For SrSe (rock salt), the aim is a volume per atom of 31.55 Å³, within 0.05 Å³. The strain along [001] under uniaxial stress is varied, and each setting is calculated with SevenNet-0 in SevenNet. The accessible settings are limited to -2.4, -1.2, 0, +1.2 and +2.4 %.

The initial run is made at -1.2 % and gives 31.07 Å³. The value so far is too low. It is known that stretching a crystal usually gives it more volume. The next run therefore uses 0 %, which gives 31.29 Å³. A linear estimate based on the two most recent runs gives about +1.4 %. The nearest setting available is +1.2 %, and the result there is 31.52 Å³. This result is within the tolerance. No further run is needed.